Our aim was to tune the pressure until the Drude plasma energy of ScAs (rock salt) came within 0.02 eV of 2.71 eV. All runs were done in the unnamed code with r2SCAN. Only the settings 0, 2, 4 and 8 GPa were possible for the runs.

We started at 0 GPa and got 2.60 eV. The value from the first run, at the extreme setting, was too low. With only one direction left to go, we moved on to 2 GPa. This run gave 2.71 eV. We stopped here, since this result is within the tolerance. In total the search took two runs.